Finding the right biaxial strain in the (001) plane for a chosen band gap in Ba2ZrPbO6 (Fm-3m)

At which biaxial strain in the (001) plane does the band gap of Ba2ZrPbO6 (Fm-3m) reach 2.11 eV, within 0.02 eV? Calculations with PBE+rVV10L in VASP 6.6.1 can answer this. Before these calculations, the structures had been relaxed with PBE. Runs were possible at a fixed set of settings only. These were -3, -2, -1 and 0 %.

At 0 %, the calculation gives 1.98 eV. The search began at an extreme setting. The result came out too low. Only settings on one side can raise it, so −2 % is next. The new value is 2.24 eV. A linear estimate puts the target at roughly −1.0 %. We try −1 %, the nearest setting, and get 2.11 eV. That is within the tolerance, and the search ends.